Which biaxial strain in the (010) plane brings the volume per atom of ReMo3S8 (Pmm2) to 18.164 Å³, give or take 0.040 Å³? The answer comes from rev-vdW-DF2 calculations in VASP 6.6.1. No values are stored for settings other than -1.6, -0.8, 0, +0.8 and +1.6 %.

The search opens with a run at 0 %, which gives 17.743 Å³.

It is known that stretching a crystal usually gives it more volume. With the current value too low, the next setting is +0.8 %, and it gives 17.952 Å³.

By a linear estimate from the last two runs, the target lies at about +1.61 %. Running at +1.6 %, the nearest available setting, gives 18.160 Å³.

Since this lies within the tolerance of the target, no further runs are needed.